The search described here concerns the thickness of a film with (010) faces at which the mean nearest-neighbour distance of TaVP2 (Imm2) attains 2.392 Å, allowing a deviation of 0.001 Å. It relies on calculations with PBE, run in Quantum ESPRESSO 7.5. Calculations can be performed only at the following settings: 4.9, 6.6, 8.2 and 9.9 Å.

The search begins at 6.6 Å, where the result is 2.403 Å.

As the value is too high and the direction of change is not yet known, a second run at 4.9 Å is performed, with a result of 2.392 Å.

The result is therefore close enough to the target of 2.392 Å, and the search ends after two runs.